The volume per atom of Cd2TeS (R3m) should come to 29.045 Å³, within 0.040 Å³. The question is which pressure achieves this, and PBEsol calculations in Quantum ESPRESSO settle it. Runs were possible at a fixed set of values, namely 0, 0.5, 1 and 1.5 GPa.

The first run, at 1.5 GPa, gives 28.515 Å³.

The result is too low. Basic physics says that pressure lowers the volume per atom. This makes 0.5 GPa the sensible next setting. It returns 29.058 Å³. The value falls within the tolerance. With two runs, the search is complete.